**Among crystals that contain vanadium, a crystal with a given formation energy**

Here 11 crystals that contain vanadium are searched for a formation energy of -2.6620 eV/atom, within 0.1000 eV/atom, with one candidate at a time calculated by PBEsol in GPAW 26.7.0.

Already known for each candidate is the mean atomic mass, given in the following table.

| candidate | mean atomic mass (u) |
|---|---|
| V2GePb (Pmmm) | 95 |
| V2NiRuSi2 (R3m) | 53 |
| TaNb2VO10 (P-4) | 41 |
| V2SnPbH2 (Pmm2) | 72 |
| TaVRu2 (P4/mmm) | 109 |
| TiTa2VC4 (C2/m) | 64 |
| YVO3 (cubic perovskite) | 38 |
| V2Ga3As3 (R32) | 67 |
| VW (R-3m) | 117 |
| Cs2LiVS4 (Fddd) | 56 |
| TaVO5 (I4mm) | 45 |

The choice is guided by earlier results for crystals that contain vanadium: in these, a higher mean atomic mass mostly comes with a higher formation energy.

The first candidate is V2NiRuSi2, and its formation energy comes out as -0.1069 eV/atom.

That is too high, so a crystal with a lower mean atomic mass comes next: YVO3, whose mean atomic mass is 38 u. It gives -2.7444 eV/atom.

Since this is within the tolerance of the target value, this crystal is the one that was looked for, found after two runs.